This page tracks a search among 11 crystals of space group I4/mmm that contain iodine. The goal is a band gap of 2.049 eV, give or take 0.080 eV. Candidates are calculated one by one with PBE+D3(BJ) in GPAW.

We list the mean atomic mass of each candidate, which is already known.

| candidate | mean atomic mass (u) |
|---|---|
| Ca4PI5 | 82.6 |
| LaI2 | 130.9 |
| Zn4AsI5 | 97.1 |
| Mg4AsI5 | 80.7 |
| Ca4BiI5 | 100.4 |
| KI3 | 104.9 |
| Ca4SbI5 | 91.7 |
| Ca4AsI5 | 87.0 |
| BiI2 | 154.3 |
| Cs2RbI3 | 122.0 |
| TlI3 | 146.3 |

Earlier results for crystals of space group I4/mmm that contain iodine show a trend. Those with a higher mean atomic mass mostly have a smaller band gap. We use this to guide the choice.

The search begins with Ca4BiI5, which gives 1.690 eV. The value falls short. Ca4SbI5 has a lower mean atomic mass, namely 91.7 u. We calculate it and get 1.766 eV. This is too low. So we pick a crystal with a lower mean atomic mass: Ca4AsI5, at 87.0 u. It gives 1.929 eV. A straight line through the last two results puts the target at a mean atomic mass of about 83.5 u. Of the remaining candidates, Ca4PI5 comes nearest (82.6 u). It gives 2.001 eV. This crystal meets the target of 2.049 eV within the tolerance. We stop here, after four runs.